Selecting from crystals that contain gallium by density of states near the Fermi level

Sought is the one among 8 crystals that contain gallium whose density of states near the Fermi level equals 0.32 states/eV per atom within 0.01 states/eV per atom. Each candidate is calculated in turn with HISS using the unnamed code. Structural relaxation preceded the calculations and was done with r2SCAN. The following table lists the known mean atomic mass of every candidate.

<table>
<tr><th>candidate</th><th>structure</th><th>mean atomic mass (u)</th></tr>
<tr><td>AlGaCo2</td><td>Heusler</td><td>53.6</td></tr>
<tr><td>BaMgGa</td><td>P4/nmm</td><td>77.1</td></tr>
<tr><td>AlGaRu2</td><td>Heusler</td><td>74.7</td></tr>
<tr><td>Ti2GaN</td><td>R3m</td><td>44.9</td></tr>
<tr><td>MgGa3Ni4</td><td>R-3m</td><td>58.5</td></tr>
<tr><td>GaCo</td><td>CsCl type</td><td>64.3</td></tr>
<tr><td>Ti2GaN</td><td>P6_3/mmc</td><td>44.9</td></tr>
<tr><td>GaSb</td><td>rock salt</td><td>95.7</td></tr>
</table>

For crystals that contain gallium, earlier results point to a trend: a higher mean atomic mass mostly comes with a higher density of states near the Fermi level. The choice of candidates follows it.

For AlGaRu2, the first candidate, the result is 0.57 states/eV per atom. For Ti2GaN (R3m), chosen for its lower mean atomic mass of 44.9 u after a result that was too high, the calculation gives 0.32 states/eV per atom. The target of 0.32 states/eV per atom is met within the tolerance by this crystal, and no further candidates are needed.